Sought: the pressure at which HfO2 (fluorite) has a density of 11.20 g/cm³, within 0.10 g/cm³. Calculations with PBE in the unnamed code. Runs are possible only at -2, -1, 0, 3, 7, 15, 30, 50, 75 and 100 GPa.

The first run, at 0 GPa, gives 10.55 g/cm³. As pressure raises the density, a value that is too low points to 50 GPa. That run gives 12.24 g/cm³. A straight line through the last two runs reaches the target at about 19.2 GPa. The nearest available setting, 15 GPa, gives 11.14 g/cm³. That matches 11.20 g/cm³ within tolerance, and the search stops here, after three runs.